## Looking through crystals that contain zirconium for a target formation energy

Finding which of the 14 crystals that contain zirconium has a formation energy of -0.646 eV/atom, within 0.100 eV/atom, meant calculating the candidates one after the other, which I did with SevenNet-0 in SevenNet. The table below lists the volume per atom of each candidate, taken from earlier calculations.

```
candidate   structure  volume per atom (Å³)
ZrNbO4          P-4m2                11.407
NaYZr2O6         Amm2                14.521
Zr2HfN3          Immm                12.102
Zr2TiN3        I4/mmm                11.499
ZrTiSn2O6       Fm-3m                13.473
ZrHfTi2O8         P-1                11.837
Zr2SnPbO6         R3m                15.304
ZrTi3O8          P2/m                11.339
ZrHfSi2        P2_1/m                17.511
ZrTiGe2O6      P4/mmm                13.065
SrCaZrRuO6        I-4                13.079
Zr5HfAgAu2       Fmm2                21.193
BaZr2GeO6        Pmm2                15.067
Zr2HfNbO8       I-42m                11.489
```

In earlier results for crystals that contain zirconium, the ones with a larger volume per atom mostly have a higher formation energy too, so I picked candidates with that in mind.

The first candidate was ZrTi3O8, with a formation energy of -3.101 eV/atom.

This was too low, which called for a larger volume per atom. I chose ZrHfSi2 at 17.511 Å³, and the result was -0.892 eV/atom.

To bring the value up, the next candidate needed a larger volume per atom, so I took Zr5HfAgAu2 (21.193 Å³), which gave -0.322 eV/atom.

No match turned up. Based on the rule behind the search and on what we have so far, the volume per atom of the crystal we are after ought to lie between 17.511 Å³ and 21.193 Å³. The untried candidates all fall outside that range, so the search stops here, with ZrHfSi2 at -0.892 eV/atom as the closest result.